For NiPtSiGe (P2_1), the task is to find the biaxial strain in the (100) plane at which the density comes to 10.124 g/cm³, give or take 0.010 g/cm³. The runs were done with PET-OMat-S in UPET. Keep in mind that we can only run the calculations at 0, +1, +2 and +3 %, so the answer has to be one of those settings.

Starting at 0 %, the value is 10.208 g/cm³. The current result is too high, and stretching a crystal usually lowers its density. Putting those two together, the next setting to try was +2 %. It gave 10.035 g/cm³. A linear estimate from the last two runs suggests +1.0 %. I ran the nearest available setting, +1 %, and got 10.121 g/cm³. This result is within the tolerance, which ends the search.